We now seek, among 12 sheets that contain sulfur, a crystal with an interlayer binding energy of 0.177 J/m², allowing 0.006 J/m². The interlayer binding energy is obtained with r2SCAN+D3(BJ) in GPAW for one candidate after another. Previous calculations provide the layer spacing for all candidates. They are shown in the table that follows.

| candidate | form | layer spacing (Å) |
|---|---|---|
| GaInSeS | parallel, Se over S | 8.7893 |
| MoTeS | turned 180°, Te over S | 7.1785 |
| Al2SeS | parallel, Se over S | 8.6616 |
| Bi2Te2S | turned 180°, Te over Te | 11.0656 |
| GaS | parallel, S over Ga | 7.7900 |
| HfSeS | turned 180°, Se over Hf | 6.1466 |
| GeSeS | turned 180°, Se over Se | 6.0001 |
| In2SeS | turned 180°, S over Se | 9.0364 |
| TaS2 | parallel, S over a deeper S | 5.9329 |
| Bi2S3 | parallel, S over Bi | 9.5092 |
| SnSeS | parallel, Se over Sn | 6.1994 |
| WTeS | turned 180°, S over Te | 7.2133 |

Among sheets that contain sulfur, a larger layer spacing has mostly gone together with a lower interlayer binding energy in earlier results, and the search makes use of this. The first candidate is SnSeS, whose interlayer binding energy comes out as 0.258 J/m². Too high. Following the rule of thumb, we choose GaS, whose layer spacing of 7.7900 Å is larger, and find 0.255 J/m². Since the value is too high, the next candidate is Bi2S3, with a larger layer spacing of 9.5092 Å. Its result is 0.278 J/m². Contrary to the rule of thumb, Bi2S3 lies further from the target. Evidently the layer spacing is not the whole story, and we continue. To bring the value down, we move to a larger layer spacing and take Bi2Te2S, at 11.0656 Å. The calculation gives 0.180 J/m². The result meets the target of 0.177 J/m² within the tolerance, and this crystal is the one sought.